### Locating the share of Sc replaced by Y at which ScN (rock salt) reaches the wanted volume per atom

This search fixes the share of Sc replaced by Y for which ScN (rock salt) reaches a volume per atom of 14.0 Å³, give or take 0.2 Å³. Calculations: PET-MAD-S 1.6, UPET 0.3.1. The only settings we can calculate are 0, 25, 50, 75 and 100 %.

First run at 0 %: 11.2 Å³. The value from the first run, at an end of the range, is too low. The search therefore continues on the remaining side with 50 %, and the result is 13.1 Å³. Drawing a straight line through the last two points puts the target near 74 %. At 75 %, the nearest option, we obtain 14.0 Å³. That is within the tolerance. The search takes three runs in total.